Which pressure gives AlAgS2 (I-42d) a band gap of 2.557 eV, to within 0.007 eV? r2SCAN runs in VASP 6.6.1 settle this. Runs are possible only at the following settings: 0, 1, 2 and 3 GPa.

A first run at 0 GPa yields 2.504 eV. The value from the first run, taken at an end of the range, is too low. This leaves the settings on one side only, and 1 GPa comes next, giving 2.556 eV. This matches the target of 2.557 eV within the tolerance, so the search ends after two runs.